TaPb2BiO6 (Amm2): reaching a target band gap by varying the biaxial strain in the (001) plane

Here I looked for the biaxial strain in the (001) plane that gives TaPb2BiO6 (Amm2) a band gap of 2.073 eV, allowing a deviation of 0.004 eV. All runs used r2SCAN+rVV10 in VASP 6.6.1. The structures were not relaxed with the same method. That step had been done with PBE beforehand. Since the calculations can only be done at 0, +0.8, +1.6 and +2.4 %, the question really comes down to which of these settings gets closest.

Starting at 0 %, the value is 1.988 eV. Starting at an extreme setting has a useful consequence here: the value was too low, so every remaining candidate lies on the same side. The next run used +1.6 % and returned 2.041 eV. A straight line through the last two runs reaches the target at about +2.57 %. The nearest setting available is +2.4 %, which gives 2.073 eV. That is close enough to 2.073 eV, so no further runs were needed.